**Searching crystals of four elements for a chosen effective hole mass**

The question is which of 10 crystals of four elements has an effective hole mass of 0.32 mₑ, within 0.08 mₑ. We calculate the effective hole mass one candidate at a time, with r2SCAN+rVV10 in the unnamed plane-wave code. Before choosing, we list the band gap of each candidate, which earlier calculations have already provided.

| candidate | structure | band gap (eV) |
|---|---|---|
| Y2ScGaN4 | R3m | 0.9 |
| As4Te4SeS | P2/m | 0.7 |
| MgZnSi2N4 | Pc | 4.1 |
| Ba2NbBiO6 | Amm2 | 0.4 |
| WMo3Te7Se | P3m1 | 0.6 |
| CaCdSi2O6 | C2/c | 4.3 |
| GeBiSb3Te7 | P3m1 | 0.4 |
| Si3GeSn4O16 | Immm | 2.7 |
| SiSnPb2P4 | I-4 | 0.3 |
| MgZrGe2O5 | P3m1 | 1.3 |

For crystals of four elements, earlier results suggest that where the band gap is larger, the effective hole mass is mostly larger as well. That points us toward the next candidate.

First we calculate CaCdSi2O6 and obtain 2.21 mₑ.

That is too high, so we turn to a crystal with a smaller band gap: Si3GeSn4O16, whose band gap is 2.7 eV. It gives 1.36 mₑ.

From a linear estimate based on the last two results, the target lies at a band gap of about 0.7 eV. The nearest remaining candidate, As4Te4SeS with 0.7 eV, gives 0.29 mₑ.

So this is the crystal in question, and no further candidates need to be checked.